The search covered 9 crystals of space group P2_1 that contain sulfur, and the aim was a band gap of 0.54 eV, within 0.08 eV. The band gap was obtained for each candidate in turn with PBEsol in GPAW. The table below lists the formation energy of the candidates, taken from earlier calculations.

| candidate | formation energy (eV/atom) |
|---|---|
| Na5InSe2S2 | −1.0024 |
| Na3AsSe2S2 | −0.7266 |
| Na5AlSe2S2 | −1.1119 |
| Ir2SbAsS2 | −0.5758 |
| Na3PSe2S2 | −0.8251 |
| In4Se3S | −0.4906 |
| LiGaS2 | −0.9891 |
| Pd2TeSeS2 | −0.2855 |
| Co2SbAsS2 | −0.5034 |

For crystals of space group P2_1 that contain sulfur, earlier work had found that the band gap tended to be smaller when the formation energy was higher. This served as a guide in choosing candidates. The search began with In4Se3S, which gave 0.43 eV. This was too low, so a crystal with a lower formation energy was taken next: Co2SbAsS2, whose formation energy was −0.5034 eV/atom. It gave 0.50 eV. This crystal matched the target, and the search was complete after two runs.